At which pressure does CsPbI2Br (P4/mmm) reach a lattice parameter a of 5.9630 Å, within 0.0200 Å? We answer that by running PBEsol calculations in Quantum ESPRESSO. We can only run it at 0, 1, 2 and 4 GPa, so those are the settings to pick from.

Starting at 2 GPa, we get 6.0932 Å. The value so far is too high, and we know that pressure usually shortens the lattice parameters. That points us to 4 GPa, which gives 5.9633 Å. This is close enough to 5.9630 Å, within the tolerance, so the search is done after two runs.